Tuning the lattice parameter a of FeNiAuPt (Pmmm) by pressure

We look for the pressure at which the lattice parameter a of FeNiAuPt (Pmmm) reaches 3.6510 Å, within 0.0030 Å, using PBE in VASP 6.6.1. Only the settings 0, 2, 4 and 8 GPa are available for runs.

We start at 0 GPa and obtain 3.7151 Å.

The value so far is too high. Since pressure usually shortens the lattice parameters, the next run uses 2 GPa, which gives 3.6983 Å.

Drawing a straight line through the last two points puts the target near 7.6 GPa. We run the closest available setting, 8 GPa, and get 3.6529 Å.

That is close enough to the target of 3.6510 Å, and the search stops here.